HfTi2O6 (C222): setting the minimum direct gap by pressure

The question is which pressure brings the minimum direct gap of HfTi2O6 (C222) to 3.98 eV, within 0.01 eV. Calculations with PBE in ABINIT 10.8.3 answer it. The available settings are 0, 1, 2 and 4 GPa. No others can be run.

The first run, at 0 GPa, gives 3.86 eV.

The first setting lay at the edge of the range. The resulting value was too low. The search could only continue in one direction. It continued with 2 GPa. The value there is 3.94 eV.

The last step went the right way, but not far enough. The next run goes further, to 4 GPa. It gives 4.01 eV.

Settings 2 GPa and 4 GPa are neighbours. Their results enclose 3.98 eV. Neither is within the tolerance. The nearest result belongs to 4 GPa: 4.01 eV. A linear estimate gives about 3.1 GPa.

The runs are collected below. They are listed in the order they were carried out.

```
pressure (GPa),minimum direct gap (eV)
0,3.86
2,3.94
4,4.01
```